The question was which of 8 crystals of space group Pm has a band gap of 1.85 eV, within 0.07 eV. I calculated the band gap one candidate at a time with PW91 in Quantum ESPRESSO. Relaxation of the structures was done earlier, with PBE.

For guidance I had the mean atomic mass of all candidates already, as in this table.

| candidate | mean atomic mass (u) |
|---|---|
| Al2GaInN4 | 36.82 |
| PtIrSiGe | 122.00 |
| HfSiGe3SnN8 | 46.80 |
| CoNi3Si4 | 43.42 |
| Lu2AlGaIn2N6 | 63.36 |
| Si2Ge3SnN8 | 36.06 |
| Sc2AlGaIn2N6 | 41.69 |
| SiGe3Sn2N8 | 42.53 |

The guide here was a trend from earlier results for crystals of space group Pm, in which a higher mean atomic mass mostly comes with a smaller band gap.

First up was HfSiGe3SnN8, with a result of 1.44 eV. Since the result was too low, I moved to a crystal with a lower mean atomic mass, Si2Ge3SnN8 (36.06 u), and got 1.96 eV. A straight line through the last two results puts the target at a mean atomic mass of about 38.33 u. Of the candidates left, Al2GaInN4 comes nearest (36.82 u), and it gave 1.57 eV. Unfortunately, the search ended without finding it. What the results and the search rule point to is a mean atomic mass between 36.06 u and 36.82 u, and there is no untested candidate left in that range. The closest value was that of Si2Ge3SnN8, at 1.96 eV.